For AlInAs2 (P-4m2), the pressure giving a band gap of 0.51 eV (within 0.01 eV) is determined by LDA calculations in GPAW. The crystal structures were relaxed beforehand with PBEsol. Runs can be made at 0, 0.5, 1 and 2 GPa and at no other settings.

A first run at 2 GPa gives 0.70 eV.

With the value of the first run too high at the extreme setting, the search can proceed in one direction only. It continues with 1 GPa, giving 0.61 eV.

A linear estimate from the last two runs gives about -0.11 GPa. The closest setting available is 0 GPa, which yields 0.51 eV.

This is within tolerance of the target, 0.51 eV, and the search ends after three runs.